Among 11 crystals that contain germanium, we look for one with a mean nearest-neighbour distance of 2.27 Å, within 0.03 Å. We calculate candidates one by one with MACE-MPA-0 in MACE. The mean atomic mass is known for all candidates. The table collects it.

| candidate | structure | mean atomic mass (u) |
|---|---|---|
| Co2CuGe2 | Pmma | 65 |
| ZrSiGe2O6 | Amm2 | 36 |
| CaGeBN | P4/nmm | 34 |
| Si2GeC | Pmn2_1 | 35 |
| NiPtRu2Si3Ge | Pm | 77 |
| Co2SiGe | P2_1/c | 55 |
| TaW4Si9Ge | I4mm | 83 |
| GeSnS2 | R-3m | 64 |
| NiPtRu2Ge4 | Pm | 93 |
| SiGeSn2 | Pm | 85 |
| LaMn2Ge2C | P4/mmm | 68 |

Earlier results for crystals that contain germanium show that those with a higher mean atomic mass mostly have a larger mean nearest-neighbour distance. We use this to guide the choice. First we calculate GeSnS2, which gives a mean nearest-neighbour distance of 2.79 Å. That is too high, so we turn to a crystal with a lower mean atomic mass: CaGeBN, with 34 u. It gives 1.88 Å. Since the value lies below the target, we move to a higher mean atomic mass and take Co2SiGe, at 55 u. It yields 2.29 Å. So this is the crystal we want. The search takes three runs in total.